I wanted to find the biaxial strain in the (0001) plane at which the density of AlGaInN3 (P3m1) reaches 5.88 g/cm³, within 0.01 g/cm³, using PBEsol calculations in ABINIT. I can only run calculations at the following settings: -2.4, -1.6, -0.8 and 0 %.

Starting point: −1.6 %, result 5.80 g/cm³. The value so far is too low. Since stretching a crystal usually lowers its density, I moved to −2.4 %, which gave 5.87 g/cm³. The result lies within the tolerance of the target, so no further runs are needed.